To find the pressure that gives KYS2 (R-3m) a mean nearest-neighbour distance of 2.85 Å within 0.01 Å, I ran a series of PET-OMat-S+D3(BJ) calculations with UPET. I could run the calculations only at the following settings: 0, 2, 4 and 6 GPa.

My first calculation was made at 6 GPa and gave 2.77 Å.

It is known that pressure usually brings the atoms closer together. Because the current value was too low, this pointed to 4 GPa as the next setting, and the run there gave 2.79 Å.

The last step went the right way but not far enough, so I continued to 2 GPa, which gave 2.82 Å.

The last two runs, joined by a straight line, point to about 0.0 GPa. I therefore calculated at 0 GPa and obtained 2.85 Å.

Since this value lies within the tolerance, no further runs were needed, and the search took four runs in total.

For reference, every run mentioned in this article appears in the table below, in the sequence in which it was made.

```
pressure (GPa)  mean nearest-neighbour distance (Å)
6                                              2.77
4                                              2.79
2                                              2.82
0                                              2.85
```